This search looks for the biaxial strain in the (0001) plane that gives CoIr (R-3m) a volume per atom of 13.092 Å³, with a tolerance of 0.020 Å³. All runs use MACE-MPA-0 in MACE. Runs are available only at -1, -0.5, 0, +0.5 and +1 %.

At 0 %, the first result is 12.989 Å³. It is known that stretching a crystal usually gives it more volume. The value so far being too low, +1 % was chosen next and gave 13.176 Å³.

A linear estimate from the last two results puts the target near +0.55 %. The closest setting is +0.5 %, which gives 13.082 Å³. The target is reached at +0.5 %, with 13.082 Å³. In total, three runs were needed.